**Locating a crystal with a specified volume per atom among crystals that contain iron**

Which of the 14 crystals that contain iron has a volume per atom of 28.0 Å³, to within 0.3 Å³? The volume per atom is calculated for one candidate at a time with PBE in VASP. For all candidates, the mean atomic mass is available in advance:

| candidate | structure | mean atomic mass (u) |
|---|---|---|
| FePt2Ge2 | Cmcm | 118.25 |
| Ca7Fe4Pb13 | P4/m | 133.23 |
| FeNi2Hg3 | Fd-3m | 129.17 |
| Fe4RuMo10 | Amm2 | 85.60 |
| CaZnFe4O8 | R3m | 32.63 |
| FeCoSi4 | Cmce | 37.85 |
| Fe2Co3Ag3 | P4mm | 76.51 |
| DyFe3B | Imma | 68.17 |
| TmMn2Cr2Fe8 | Immm | 63.81 |
| SmFe4Ge2 | Pnnm | 74.14 |
| FeCo2S4 | C2/m | 43.14 |
| TiFeCoCu | P4mm | 56.55 |
| PrFeGe4 | Pmma | 81.21 |
| FeNi | Cm | 57.27 |

Earlier results for crystals that contain iron show that those with a higher mean atomic mass mostly have a larger volume per atom, and this guides the choice of the next candidate.

The calculation for DyFe3B, the first candidate, yields a volume per atom of 14.2 Å³. As the value falls short of the target, a crystal with a higher mean atomic mass is chosen next. This is Ca7Fe4Pb13, at 133.23 u, and the result is 27.9 Å³. This crystal meets the target of 28.0 Å³, which concludes the search after two runs.